The aim is the biaxial strain in the (001) plane at which CaCuO2 (P4/mmm) has a volume per atom of 11.75 Å³, to within 0.03 Å³. Calculations use LDA in GPAW. Runs are restricted to 0, +1.2, +2.4 and +3.6 %, and the search is confined to these settings.

At 0 %, the first calculation gives 11.10 Å³. It is known that stretching a crystal usually gives it more volume. Because the current value is too low, the next run used +1.2 % and obtained 11.31 Å³. Drawing a straight line through the last two results puts the target near +3.7 %. The run at +3.6 %, the nearest setting, gives 11.76 Å³. Since the result is within the tolerance, the search ends.